# Finding a wanted maximum zone-centre phonon frequency without LO shift among crystals that contain cobalt

Among 11 crystals that contain cobalt, I searched for one with a maximum zone-centre phonon frequency without LO shift of 187.53 cm⁻¹, within 7.00 cm⁻¹. The calculations used MACE-MPA-0 in MACE, one candidate per run.

The candidates and their known mean atomic mass:

```
candidate,structure,mean atomic mass (u)
MnFeCo5Pt,Pmmm,75
Nb2CoRu,P4/mmm,86
Co3Pd2,R-3m,78
Ga2Fe3Co3Rh2,P4mm,69
Co2Pt2GePb,P-6m2,131
CoNi2RuSi8,R-3m,42
Fe2CoRh,Cmcm,68
Fe3Co3PtW,P-4m2,90
Co2CuP2I2,F-43m,71
Pr2ZrCoO6,Fm-3m,53
CoAgW2,Pmmm,134
```

For crystals that contain cobalt, earlier results link the two properties in opposite directions. Those with a higher mean atomic mass mostly have a lower maximum zone-centre phonon frequency without LO shift. I picked candidates on that basis.

Co2CuP2I2 came first. Its maximum zone-centre phonon frequency without LO shift is 359.87 cm⁻¹. That is too high. So the next candidate has a higher mean atomic mass: Fe3Co3PtW, at 90 u. It gives 218.04 cm⁻¹. Too high, so I picked Co2Pt2GePb, whose mean atomic mass is higher at 131 u. Its result is 187.45 cm⁻¹. That matches the target of 187.53 cm⁻¹. The search ends with this crystal, after three runs.